**Strain along [0001] under uniaxial stress as a control parameter for the minimum direct gap of Zn8SeS7 (P3m1)**

This section determines which strain along [0001] under uniaxial stress brings the minimum direct gap of Zn8SeS7 (P3m1) to 1.68 eV within 0.01 eV, using PBE in GPAW 26.7.0. The structures were taken from an earlier relaxation with LDA. Calculations are available only at 0, +1, +2 and +3 %.

The first run, at 0 %, gives 1.84 eV.

A value that is too high at the extreme setting of the range leaves only one direction open. The search continued with +2 % and obtained 1.68 eV. This meets the target 1.68 eV within the tolerance, and no further run is needed.